## Selection by ionisation energy among films that contain sodium

Among 13 films that contain sodium, the one with an ionisation energy of 4.4 eV, within 0.2 eV, is sought. Candidates are calculated one after another with PBE, using GPAW. For each candidate, the band gap has been determined in earlier calculations:

| candidate | crystal structure | film | band gap (eV) |
|---|---|---|---|
| NaNO2(010) | Imm2 | 8.2 Å | 1.806 |
| Na3ScCl6(010) | P2_1/c | 7.2 Å | 3.655 |
| KNaGeF6(110) | F-43m | 11.7 Å | 5.247 |
| NaSbO3(10-11) | R-3 | 13.5 Å | 1.826 |
| Cs3Na6B3Se2O7(100) | – | 9 Å, Se at the surface | 1.632 |
| NaBiO2(001) | C2/c | 9.6 Å | 1.903 |
| Cs3Na6B3S2O7(100) | – | 9 Å, S at the surface | 1.656 |
| NaLiAl2S4(11-20) | P3m1 | 5.8 Å | 1.920 |
| Na5I2Cl3(100) | C2/m | 18.4 Å | 3.562 |
| NaInF4(11-20) | R-3m | 5.8 Å | 4.487 |
| KNa2AuO2(001) | Pnnm | 7.9 Å | 1.181 |
| NaBiTe2(11-20) | R-3m | 6.8 Å | 0.432 |
| Na3Ag2Cl5(100) | C2/m | 22.9 Å | 2.359 |

Previous results for films that contain sodium show band gap and ionisation energy rising together in most cases, those with a larger band gap having a higher ionisation energy. This was used to direct the search. The first calculation, for KNaGeF6(110), yields an ionisation energy of 8.3 eV. The value exceeds the target. The next candidate therefore has a smaller band gap: Na3Ag2Cl5(100), at 2.359 eV, which gives 6.7 eV. The result lies above the target, so NaBiTe2(11-20), whose band gap is smaller at 0.432 eV, is calculated next. It yields 4.5 eV. This crystal is therefore the one sought.